Using VASP and r2SCAN, we sought the biaxial strain in the (001) plane at which the density of ZnInSiN3 (Cc) comes to 5.76 g/cm³, with a tolerance of 0.01 g/cm³. The possible settings are -1.2, 0, +1.2 and +2.4 %, and no others.

Starting at 0 %, we obtain 5.85 g/cm³.

+2.4 % is run next, because the value is too high and stretching a crystal usually lowers its density. It gives 5.66 g/cm³.

A linear estimate from the last two runs puts the target at about +1.1 %, so we run the closest setting, +1.2 %, and get 5.76 g/cm³.

This lies close enough to the target of 5.76 g/cm³, and the search is complete after three runs.